**Which of the crystals that contain oxygen has the wanted shear modulus?**

The task is to find, among 12 crystals that contain oxygen, one with a shear modulus of 96 GPa, within 2 GPa. Candidates are calculated one after another with SevenNet-l3i5 in SevenNet 0.13.0.

The following table collects the formation energy of the candidates, as obtained in earlier calculations.

```
candidate,formation energy (eV/atom)
Mg2Zn3CdO6 (R3),-1.756
HfO2 (rutile),-3.534
La2LuScO6 (P-6m2),-3.514
ZrHfCO (P3m1),-1.734
MgZnGeSnO6 (R3),-1.814
SrZnTeO (Cmcm),-1.480
TiC2O6 (C2),-1.600
Gd4LuSc3O12 (P-1),-3.515
MgAl4CuO8 (F-43m),-2.625
Mg3Zn4CdO8 (Pm),-1.802
Ba2TiPbO6 (P4/mmm),-2.371
CdSi2SnO6 (C2/c),-2.106
```

Among crystals that contain oxygen, a higher formation energy has mostly gone with a lower shear modulus in earlier results. This guides which candidate to try next. La2LuScO6 is the first candidate. Its result is 57 GPa. This is too low, so we move to a crystal with a lower formation energy: HfO2, with −3.534 eV/atom. It gives 97 GPa. This crystal therefore meets the target of 96 GPa, and the search is complete.